Finding the thickness of a film with (110) faces that sets the electron affinity of MgZnO2 (P4/mmm)

Target: an electron affinity of 2.82 eV for MgZnO2 (P4/mmm), within 0.01 eV. Setting: thickness of a film with (110) faces. Method: PBE0@PBE in GPAW 26.7.0. All geometries had been optimized with PBE before this work. Calculations are available only at 4.3, 6.4, 8.6 and 10.7 Å.

A first run at 4.3 Å yields 2.84 eV.

The search began at an end of the available settings. That result exceeds the target. The next candidate is 6.4 Å, on the only side left. It yields 2.81 eV.

This is within the tolerance of the target, so the search stops.